# Matching a required maximum atomic spin moment within a set of films that contain chromium

This record covers a search among 13 films that contain chromium for a maximum atomic spin moment of 3.975 μB within 0.200 μB. The maximum atomic spin moment of each candidate was calculated individually, using LDA in CP2K 2026.2. Before these calculations, all structures were relaxed with PBEsol. Earlier calculations had given the following values of density of states near the Fermi level for the candidates.

```
candidate	crystal structure	film	DOS within 0.2 eV of the Fermi level (states/eV per atom)
Cr3B2(101)	P4/mbm	5.1 Å	0.90
Cr6Co(111)	–	11 Å, Co at the surface	1.21
CrB(001)	Cmcm	4.3 Å	0.79
Ti8Cr4C3O3(110)	–	7 Å, Cr at the surface	1.35
Ti2CrN3(001)	Immm	17.5 Å	0.85
Cr2SbTe(11-20)	P-6m2	8.0 Å	0.57
CrTe(10-10)	NiAs type	3.5 Å	0.35
MnCrTe2(11-20)	P-3m1	8.2 Å	0.55
CrMo3C2N2(11-20)	P-3m1	4.2 Å	0.75
CrB2(11-20)	P6/mmm	7.4 Å	0.61
ZrCrCN(11-20)	P3m1	9.1 Å	0.75
CrSn2(0001)	P6_422	9.9 Å	0.79
Cr2SbAs(100)	Pmn2_1	5.5 Å	0.58
```

The candidates were ordered using a trend found in earlier results for films that contain chromium: those with a higher density of states near the Fermi level mostly had a smaller maximum atomic spin moment.

MnCrTe2(11-20) was calculated first. Its maximum atomic spin moment came out at 4.220 μB. To bring the value down, a higher density of states near the Fermi level was needed. Cr2SbAs(100), at 0.58 states/eV per atom, was calculated and returned 3.625 μB. Since the value fell short of the target, Cr2SbTe(11-20) was chosen for its lower density of states near the Fermi level of 0.57 states/eV per atom. The result was 3.808 μB. The result met the target of 3.975 μB within the tolerance, so this was the crystal being sought.